Finding a target volume per atom among crystals that contain tin

Candidates come from a set of 13 crystals that contain tin, and PET-OMAD-S calculations in UPET 0.3.1 give the volume per atom of each in turn until one reaches 22.36 Å³, within 0.40 Å³. We already know the mean atomic mass of each candidate. The values follow.

```
candidate           mean atomic mass (u)
Sn3Pb (Cu3Au type)                 140.8
Li2AgSn (Heusler)                   60.1
TiSn (NiAs type)                    83.3
Sr2SnS4 (Ama2)                      60.3
Si4Sn (R-3m)                        46.2
GeSnO4 (Cmmm)                       42.6
Ge4SnPb3 (I-42m)                   128.9
Ge3Sn (P-4m2)                       84.1
Hg3Sn (C2/m)                       180.1
ZrSnS4 (Imma)                       56.4
NaLiSn4As4 (P2/m)                   80.4
BeSnAs2 (I-42d)                     69.4
AgSn (CsCl type)                   113.3
```

Earlier results for crystals that contain tin show that those with a higher mean atomic mass mostly have a larger volume per atom. This guides the choice of the next candidate.

The search begins with ZrSnS4. Its volume per atom comes out at 22.93 Å³. To bring the result down toward the target, we choose a lower mean atomic mass: Si4Sn with 46.2 u, giving 22.59 Å³. This crystal matches the target of 22.36 Å³, so no further candidate is needed.